# On the choice of share of Si replaced by Se for a specified lattice parameter a in SiO2 (rutile)

For SiO2 (rutile), the share of Si replaced by Se is sought at which the lattice parameter a equals 4.320 Å within a tolerance of 0.007 Å. The calculations use r2SCAN in the unnamed plane-wave code. At settings other than 0, 6.25, 12.5 and 25 %, no runs could be done.

The calculation at 12.5 % serves as a starting point and gives 4.260 Å. The value lies below the target. To establish the direction of change, a further run is made at 25 %, which yields 4.323 Å. This lies within the tolerance, and the search ends after two runs.